Finding the biaxial strain in the (001) plane at which Ge (diamond) reaches a target bulk modulus

Here the task is to find which biaxial strain in the (001) plane gives Ge (diamond) a bulk modulus of 61.03 GPa, within 0.90 GPa, and PBEsol calculations in Quantum ESPRESSO do the work. We're limited here, because the only settings available for a run are -2.4, -1.2, 0, +1.2 and +2.4 %.

The first run is at +1.2 %, and it comes out at 62.99 GPa.

That's above the target. Since one run can't tell us the direction, we add a run at +2.4 %, which gives 58.65 GPa.

No available setting reaches the target. Between +1.2 % and +2.4 %, which are neighbours, the results straddle 61.03 GPa without either landing within the tolerance. The closer result belongs to +1.2 %, at 62.99 GPa, and if we draw a straight line between the two points, the target falls at about +1.7 %.